## Identification of a crystal with the required ionisation energy among single layers that contain bromine

Sought is the crystal among 15 single layers that contain bromine with an ionisation energy of 7.369 eV, within 0.090 eV. The ionisation energy is calculated one candidate at a time with PBEsol in VASP 6.6.1.

Earlier calculations give the following values of band gap for the candidates.

```
candidate  band gap (eV)
Zn3NiBr8           0.914
Ge2BrN             0.824
Zn3CoBr8           0.278
In4BrCl3           2.404
Mg3BrCl5           5.649
NaSbBr4            1.965
ZnGeBr6            1.542
NbSeSBr2           1.446
LiBr               5.354
CdBr2              3.303
ZrBr2              0.581
Zn3CdBr8           3.447
MnCdBr4            1.571
IrBr3              1.786
GeBr2              2.220
```

Among single layers that contain bromine, a larger band gap has mostly been found together with a higher ionisation energy in earlier calculations, and the search is guided accordingly.

The first candidate is Zn3NiBr8, with an ionisation energy of 6.281 eV. Since the value is too low, In4BrCl3 is calculated next for its larger band gap of 2.404 eV. The result is 4.999 eV. Contrary to the rule of thumb, In4BrCl3 lies further from the target, which shows that the band gap alone does not decide. The search goes on. Since the value is too low, Mg3BrCl5 is calculated next for its larger band gap of 5.649 eV. The result is 7.868 eV. A straight line through the last two points meets the target at a band gap of about 5.085 eV. The nearest remaining crystal is LiBr (5.354 eV), which gives 7.330 eV. This crystal is therefore the one that was sought, and the search ends.